Tuning the band gap of AlGaInN3 (Cmc2_1) by pressure

Goal: the pressure at which the band gap of AlGaInN3 (Cmc2_1) reaches 1.52 eV, within 0.01 eV. Calculations use PBE in GPAW with local orbitals. Structures come from an earlier relaxation with PBEsol. The available settings are 0, 2.5, 5 and 10 GPa. No others can be run.

First setting 5 GPa. The value comes out as 1.59 eV.

Above target. With one point the trend is unknown, so 10 GPa is tried next. Result: 1.70 eV.

Drawing a straight line through the two latest runs points to about 1.8 GPa. So the next run is at 2.5 GPa, which gives 1.52 eV.

The value is within the tolerance. The target was 1.52 eV. Runs made: three runs.